At which pressure does the minimum direct gap of InN (wurtzite) come to 0.891 eV, within 0.008 eV? This is answered with calculations in VASP 6.6.1, using HSE06. The crystal structures had been relaxed beforehand with a different method, PBEsol. We can run calculations at the following settings only: 0, 1.5, 3 and 6 GPa.

A first calculation at 0 GPa yields 0.729 eV. The first run was made at a setting at one end of the range, and its value was too low, so only settings on one side remain. The next run therefore uses 1.5 GPa, which gives 0.773 eV.

The last two runs define a straight line. That line meets the target at about 5.5 GPa. The next run is at the nearest available setting, 6 GPa, and gives 0.891 eV. That meets the target of 0.891 eV. No further runs are needed.